This section describes a search for the thickness of a film with (100) faces that brings the mean nearest-neighbour distance of TiAl3 (I4/mmm) to 2.6955 Å, within 0.0010 Å. All runs use PET-OMat-S in UPET 0.3.1. Runs can be carried out at 3.8, 5.7, 7.6 and 9.5 Å only.

An initial calculation at 7.6 Å yields 2.6986 Å. The target has been exceeded. A second point is needed to determine the direction, so a run at 5.7 Å follows, giving 2.6949 Å. This result is within the tolerance, and the search ends after two runs.